Search among crystals of space group P4/mmm that contain cobalt for a target density of states near the Fermi level

The question for this part of the work was which of 12 crystals of space group P4/mmm that contain cobalt reaches a density of states near the Fermi level of 0.689 states/eV per atom, within 0.030 states/eV per atom. We answered it with PW91 calculations in GPAW 26.7.0, one candidate after another. The geometries entering these calculations come from an earlier relaxation with PBEsol.

The table below gives the mean atomic mass of each candidate, which was known before the search began.

```
candidate	mean atomic mass (u)
Fe2Co4GePb	78.4
Co6GeSnC2	56.9
Fe6CoPt	73.6
Al2CoCu	44.1
MnCoNi6	58.3
TiNbCo6	61.8
Al4CoCu	38.4
Al3CoCu2	44.5
Co6PdPt	81.9
Fe3Co	56.6
Co6NiPt	75.9
Al5CoW2	70.2
```

Within crystals of space group P4/mmm that contain cobalt, earlier results show the mean atomic mass and the density of states near the Fermi level rising together for the most part, with a higher mean atomic mass mostly meaning a higher density of states near the Fermi level, and this informed the order of the search. We began with Fe2Co4GePb and obtained a density of states near the Fermi level of 0.737 states/eV per atom. This is too high, so we turned next to a crystal with a lower mean atomic mass, namely Co6NiPt, whose mean atomic mass is 75.9 u. It gave 1.095 states/eV per atom. The value for Co6NiPt went the wrong way, contrary to the rule we had assumed, so other influences besides the mean atomic mass must play a part. We kept searching. Since the value lay above the target, the next candidate was Co6GeSnC2, which has a lower mean atomic mass of 56.9 u, and its calculation returned 0.821 states/eV per atom. Following a straight line through the previous two results, we looked for a mean atomic mass near 47.7 u. The best match left was Al3CoCu2, with 44.5 u, and it gave 0.313 states/eV per atom. A straight line through the last two results puts the target at a mean atomic mass of about 53.7 u. Of the remaining candidates, Fe3Co comes nearest with 56.6 u, and it gave 0.670 states/eV per atom. That matches the target of 0.689 states/eV per atom, and the search was complete.